Search over pressure for MnAlFe2 (Heusler), target maximum atomic spin moment 2.10 μB within 0.01 μB, using PBEsol in VASP. Settings other than 0, 3, 6 and 12 GPa cannot be run.

The first setting, 0 GPa, gives 2.15 μB.

Value too high at the extreme setting of the first run. That leaves settings on one side only. Next: 6 GPa, giving 2.10 μB.

That meets the target of 2.10 μB within tolerance after two runs. Search complete.